**Film height of ZrS2 (single layer) as a function of biaxial strain in its plane**

For ZrS2 (single layer), the biaxial strain in its plane is adjusted until the calculated film height lies within 0.007 Å of 2.870 Å. All runs use PBE in CP2K. Only the settings -2, -1, 0, +1 and +2 % can be computed.

The first run, at 0 %, gives 2.902 Å. The value exceeds the target, and the direction of the dependence is not yet known. A second run at -1 % gives 2.935 Å. Assuming a straight line through the last two results, the target lies near +1.0 %. The run is made at the closest available setting, +1 %, and gives 2.868 Å. The result lies within the tolerance, so the search ends here.

Every run from the preceding description appears in the table below, in sequence.

```
strain (%)  height (Å)
0                2.902
-1               2.935
1                2.868
```